At which biaxial strain in the (0001) plane does the band gap of GaInSeS (P3m1) come to 0.254 eV, within 0.040 eV? Calculations with PBE+D3(BJ) in Quantum ESPRESSO 7.5 give the answer. Keep in mind that runs exist for -2.4, -1.2, +1.2 and +2.4 % only.

The search begins with a run at -1.2 %. The result is 0.858 eV. This value is too high. With only one run we cannot tell in which direction to move, so we try -2.4 % next and get 1.063 eV. From a linear estimate based on the last two runs, the target should lie at about +2.3 %. Running at +2.4 %, the closest available setting, gives 0.278 eV. That is close enough to the target of 0.254 eV, and the search ends after three runs.